We look for a crystal with a lattice parameter a of 6.538 Å, within 0.020 Å. There are 16 crystals with the Heusler structure to choose from. Each candidate is calculated on its own, with LDA in GPAW. Below is the mean atomic mass of each candidate. These values are already known.

\begin{tabular}{lr}
\hline
candidate & mean atomic mass (u) \\
\hline
HfAlPd2 & 104.58 \\
Y2TlAg & 122.52 \\
CuAg2Sn & 99.50 \\
ScInAg2 & 93.88 \\
Ti2AlMo & 54.67 \\
LuPd2Sn & 126.63 \\
LiAl2Pd & 41.83 \\
ScGaAg2 & 82.60 \\
HfZnCu2 & 92.74 \\
TiAlRu2 & 69.25 \\
Ti2CuMo & 63.81 \\
ScAlAg2 & 71.92 \\
LuInPd2 & 125.66 \\
MgScAg2 & 71.25 \\
RuWGe2 & 107.54 \\
VGaNi2 & 59.51 \\
\hline
\end{tabular}

For crystals with the Heusler structure, earlier results show that a higher mean atomic mass mostly goes with a larger lattice parameter a. We use this to pick the next candidate.

1. First we calculate RuWGe2. Its lattice parameter a is 6.070 Å.
2. Too low. We move to a higher mean atomic mass and choose LuPd2Sn, whose mean atomic mass is 126.63 u. The result is 6.553 Å.

So this crystal is the one we wanted. We stop.